The aim of this series is to determine at which thickness of a hydrogen-capped film with (110) faces the minimum direct gap of SiC (zinc blende) reaches 4.5 eV, within 0.1 eV. Calculations with PBE0@PBE in GPAW 26.7.0 are used to answer this. Before the present calculations, PBEsol had been used to relax the crystal structures. Only the settings 4.6, 6.2, 7.7 and 9.3 Å are open to calculation in the present work.

The initial run was made at 7.7 Å and produced 3.8 eV. As the value is too low and the direction of the dependence is not yet known, a second run followed at 9.3 Å, with the result 3.6 eV. The last step went in the wrong direction, so the next run was made on the other side, at 6.2 Å. It gave 4.1 eV. As the last step did not go far enough, though in the right direction, the next setting was 4.6 Å. It produced 4.5 eV. This value agrees with the target of 4.5 eV within the tolerance, and the search ends here.